Using PET-OMAD-S as run in UPET, calculations are performed for Ta2Co3Mo3 (Amm2) at several values of the pressure until its mean nearest-neighbour distance lies within 0.0010 Å of 2.5079 Å. Runs can be carried out only at 0, 3, 6 and 9 GPa, so the answer has to be found among these settings.

The search begins at 0 GPa, where the result is 2.5306 Å. So far the value is too high. Since pressure usually brings the atoms closer together, the next setting should lie on the side that corrects this, and 6 GPa was chosen. It gave 2.5154 Å. Drawing a straight line through the last two runs places the target near 9.0 GPa. The closest setting that can be used is 9 GPa, and there the result is 2.5082 Å. The value now agrees with the target of 2.5079 Å within the tolerance, and the search is complete after three runs.